## Lattice parameter c of GaInP2 (R3m) as a function of share of P replaced by Sb

Target: a lattice parameter c of 21.0027 Å for GaInP2 (R3m), within 0.1000 Å. Setting varied: share of P replaced by Sb. Method: PBE in Quantum ESPRESSO. Values are available at 0, 25, 50, 75 and 100 %. Other settings have no entries.

The search begins at 100 %, with a result of 22.2414 Å. At the end setting of the first run, the value was too high. So the search can only move one way. 50 % comes next, with a result of 21.0081 Å. This is within the tolerance. The search ends here.